The question is at which pressure the band gap of ScAgSe2 (P-3m1) reaches 0.258 eV, within 0.007 eV. We answer it with PBEsol calculations in VASP. Runs exist for 0, 1, 2 and 3 GPa. Those are the only settings we can pick from.

At 2 GPa, the first calculation comes out at 0.297 eV. The result is too high. To find out which direction helps, we make a second run at 0 GPa, which comes out at 0.390 eV.

If we draw a straight line through the last two runs, it reaches the target at about 2.8 GPa. The nearest setting we can use is 3 GPa, and that gives 0.253 eV. This is close enough to the target of 0.258 eV, and we can stop.